I want to find which of 11 antimony-doped crystals has a substitution energy of 1.1 eV, within 0.2 eV. I calculate the substitution energy for one candidate at a time with r2SCAN+D3(BJ)-ATM in the unnamed code.

Listing the distance to the site's neighbours of each candidate, taken from calculations done before:

```
candidate    crystal structure                                                              defect  mean distance to neighbours (Å)
Ca3Zn2Cu2P4              P-3m1                                          Sb-doped, cell of 33 atoms                            2.504
WSi2                    P6_222                                          Sb-doped, cell of 27 atoms                            2.711
Sr3Ti2O7                I4/mmm                                          Sb-doped, cell of 48 atoms                            1.957
MoS2                       R3m                                          Sb-doped, cell of 48 atoms                            2.724
Sn4As3P                  Pm-3m                                          Sb-doped, cell of 32 atoms                            2.846
Hf3TiO8                  P-43m                                          Sb-doped, cell of 48 atoms                            2.015
AlAgSeS                    R3m  Sb-doped, +3% biaxial strain in the (0001) plane, cell of 28 atoms                            2.691
KZn2BBr2O3                 R32                                          Sb-doped, cell of 63 atoms                            2.223
TiTe2                CdI2 type                                          Sb-doped, cell of 27 atoms                            2.933
SiO2                  P4_2/mnm                                          Sb-doped, cell of 24 atoms                            2.027
GeSnO4                    Cmmm                                          Sb-doped, cell of 24 atoms                            2.038
```

I go by a trend among antimony-doped crystals: a larger distance to the site's neighbours usually comes with a lower substitution energy. Candidate 1 is Sb-doped KZn2BBr2O3. Result: 3.9 eV. That is too high, so next is a crystal with a larger distance to the site's neighbours: Sb-doped AlAgSeS, at 2.691 Å. It gives 1.2 eV. This is within tolerance, so the search ends here after two runs.